Which of 9 crystals of space group Cm has a minimum direct gap of 0.596 eV within 0.060 eV? Candidates are calculated one at a time with LDA in GPAW 26.7.0. Structural relaxation was done separately, with r2SCAN, prior to these calculations.

For guidance, the already known mean atomic mass of the candidates is tabulated below.

<table>
<tr><th>candidate</th><th>mean atomic mass (u)</th></tr>
<tr><td>B6AsN5</td><td>17.5</td></tr>
<tr><td>Y3Sc2Ga3N8</td><td>42.4</td></tr>
<tr><td>Cu2HgSiTeSeS2</td><td>78.3</td></tr>
<tr><td>MgZn2CdS4</td><td>49.5</td></tr>
<tr><td>Ga6SbAs2P3</td><td>65.2</td></tr>
<tr><td>CdGe2SnN4</td><td>54.1</td></tr>
<tr><td>Ge2Bi2Te3S2</td><td>112.2</td></tr>
<tr><td>Mg2SiGeO6</td><td>24.5</td></tr>
<tr><td>Si4Ge5Sn</td><td>59.4</td></tr>
</table>

Within crystals of space group Cm, earlier results link a higher mean atomic mass to a smaller minimum direct gap in most cases. The selection relies on this. Starting with Ga6SbAs2P3, the calculated minimum direct gap is 0.243 eV. The result is below the target, so the next candidate has a lower mean atomic mass: CdGe2SnN4, at 54.1 u. It gives 0.575 eV. This is the crystal sought, and the search ends.